**Locating a chosen elastic constant C11 among crystals with the half-Heusler structure that contain germanium**

Which of 12 crystals with the half-Heusler structure that contain germanium has an elastic constant C11 of 209 GPa, within 8 GPa? To find out, the elastic constant C11 is calculated with PBEsol in GPAW for one candidate at a time.

The table that follows lists the formation energy of each candidate, taken from earlier calculations.

| candidate | formation energy (eV/atom) |
|---|---|
| ZrNiGe | −0.85 |
| TiPdGe | −0.67 |
| NiSiGe | −0.30 |
| AlAgGe | 0.11 |
| HfNiGe | −0.80 |
| MgInGe | 0.00 |
| NaAlGe | −0.03 |
| TiNiGe | −0.75 |
| NbRhGe | −0.59 |
| SrMgGe | −0.43 |
| CaMgGe | −0.50 |
| LiInGe | −0.26 |

Earlier results for crystals with the half-Heusler structure that contain germanium show that those with a higher formation energy mostly have a lower elastic constant C11. This trend guides the choice of candidates.

Calculated first, TiPdGe has an elastic constant C11 of 196 GPa. This is too low, so a crystal with a lower formation energy comes next: HfNiGe, with −0.80 eV/atom. It gives 275 GPa. Fitting a straight line to the last two results gives about −0.69 eV/atom as the formation energy for the target. With −0.75 eV/atom, TiNiGe is the nearest candidate left, and it comes out at 268 GPa. In this case the search yields no crystal that meets the requirement. According to the calculations and the rule that directed the choice of candidates, the formation energy sought lies between −0.75 eV/atom and −0.67 eV/atom. None of the untried crystals has a value there. The closest of the results, 196 GPa, was obtained for TiPdGe in the course of three runs.